Using PBE in VASP 6.6.1, I searched for the pressure that brings the lattice parameter c of La2MoSbSe2 (P-4m2) to 9.5295 Å, within 0.0100 Å. The available settings are 0, 1, 2 and 3 GPa. No runs are possible between or beyond these values.

My first run was at 1 GPa. It gave 9.5876 Å. At this point the result was too high. It is known that pressure usually shortens the lattice parameters, and that told me which side to search on. The next setting was 2 GPa, with a result of 9.5226 Å. Since this lies within the tolerance, no further runs were needed. The search took two runs in total.